At which strain along [001] under uniaxial stress does the band gap of La2Sn2O7 (Fd-3m) come to 2.742 eV, within 0.005 eV? The following runs with WC in SIESTA settle this. We did not relax the structures with the same method: that step was done with r2SCAN. Calculations are available only at the following settings: -3, -2, -1 and 0 %.

The search begins with a run at 0 %, which gives 2.771 eV. With the first result too high and the first setting already at the edge of the range, there is only one direction left to search. Running −2 % next gives 2.705 eV. The linear estimate from the last two runs is about −0.9 %, so the next run is at −1 %, the nearest available setting. It gives 2.741 eV. The result is within the tolerance, which ends the search.